# A search for a wanted band gap among crystals that contain selenium

The question is which of 16 crystals that contain selenium has a band gap of 3.575 eV, within 0.090 eV. The band gap is calculated for one candidate at a time, with PBE0 in the unnamed plane-wave code. All structures had already been relaxed with PBEsol. This is a different method from the one used for the values.

The following table gives one known value per candidate, the mean atomic mass.

```
candidate,structure,mean atomic mass (u)
Mg2SeS,R-3m,40
In4Se3S,Pm,91
WSe3,P4/ncc,105
Zn5HgSe2S4,Cm,68
Pb5Te2Se2S,R3m,148
In2SeS,Pmn2_1,85
Pb6TeSe5,P-6m2,147
MnCdSe2,Cm,81
Hg3SeS2,Cm,124
VAlSe4,I-4,66
ZnCdSeS,R3m,72
W3SeO12,Pmm2,51
GaInCu2Se4,I-4,78
NaLiCu2Se2,Immm,52
Zn3SeS2,Cm,57
In4SeS3,Pm,79
```

Among crystals that contain selenium, a higher mean atomic mass mostly goes with a smaller band gap. Earlier results show this. We use it to choose the next candidate.

1. First, VAlSe4 is calculated. Its band gap is 1.799 eV.
2. This is below the target. A lower mean atomic mass should help. Mg2SeS has a mean atomic mass of 40 u, and its result is 3.625 eV.

This crystal meets the target within the tolerance. No further candidates are needed.